Calculations with r2SCAN in VASP 6.6.1 are used to search 11 crystals that contain titanium for one with a density of 9.0 g/cm³, within 0.2 g/cm³. Only one candidate is calculated at a time. For all candidates, the mean atomic mass is known in advance. The values are as follows.

```
candidate                  mean atomic mass (u)
TiWSi (P3m1)                              86.60
Ti6AlSn (P-3m1)                           54.11
HfTiVN3 (P-3m1)                           53.22
TiWSi4 (Cmme)                             57.34
ZrTiN2 (Cmmm)                             41.78
TiNb3O8 (Pmmm)                            37.88
ZrHf3Ti2N6 (C2/m)                         67.21
HfTi5Ga4 (P4/m)                           69.67
CaTiO3 (cubic perovskite)                 27.19
BaHfTi2O6 (P4/mmm)                        50.75
TiRe2 (P6_3/mmc)                         140.10
```

Among crystals that contain titanium, a higher mean atomic mass has mostly been found to go with a higher density. The choice of candidates is guided accordingly.

TiNb3O8 is calculated first. The result is 5.5 g/cm³.

A value below the target calls for a crystal with a higher mean atomic mass. The choice falls on HfTi5Ga4 (69.67 u), which yields 6.9 g/cm³.

This is too low, so a crystal with a higher mean atomic mass is taken next: TiWSi, whose mean atomic mass is 86.60 u. It gives 9.0 g/cm³.

This crystal is therefore the one sought, and the search is ended.